**Finding the thickness of a film with (110) faces that gives ZnTe (zinc blende) the wanted minimum direct gap**

The goal is a minimum direct gap of 2.97 eV for ZnTe (zinc blende), with a tolerance of 0.04 eV, and the setting we vary is the thickness of a film with (110) faces. Each run is a GLLB-SC calculation in GPAW. One thing to keep in mind: the structures were relaxed beforehand with a different method, PBE. The set of possible runs is limited to 4.4, 6.6, 8.7 and 10.9 Å.

Our first setting is 4.4 Å, and it gives 3.57 eV. So the opening run was at the edge of the range, and it gave too high a value. There is no room to go further out, which means every remaining candidate is on one side. We take 6.6 Å next and get 2.95 eV. This result is within the tolerance, which ends the search.